The target for PaIr3 (Cu3Au type) is a strain normal to the plane of 2.1 %, within 0.2 %. The setting to find is the biaxial strain in the (001) plane, and r2SCAN calculations in the unnamed plane-wave code are used for it. The choice is limited to -2.4, -1.2, +1.2 and +2.4 %. Settings in between can't be run.

The search begins at +1.2 %, with a result of -1.0 %.

So far the result is too low. We know that a crystal that is stretched in a plane usually gets thinner across it. That points to -2.4 %, which gives 2.1 %.

This meets the target, and we stop.